You wanted to know at which biaxial strain in the (11-20) plane Nb5Si3 (P6_3/mcm) has a mean nearest-neighbour distance of 2.561 Å, to within 0.002 Å. I ran PBEsol in Quantum ESPRESSO at several settings to find out. Runs are possible at -3, -2, -1 and 0 % and at no setting in between.

Starting at 0 %, the calculation gave 2.593 Å. With the current value too high, and given that stretching a crystal usually moves its atoms apart, the sensible next step was −1 %. It produced 2.579 Å. Going by a straight line through the last two points, about −2.3 % should hit the target. The nearest setting, −2 %, gave 2.567 Å. Still short of the target after a step the right way, I tried −3 %, which gave 2.556 Å. Neither of the adjacent settings −3 % and −2 % gets within the tolerance, although 2.561 Å lies between what they give. The best of them is −3 %, with 2.556 Å. By linear interpolation the target would be reached at about −2.5 %, which is not one of the available settings.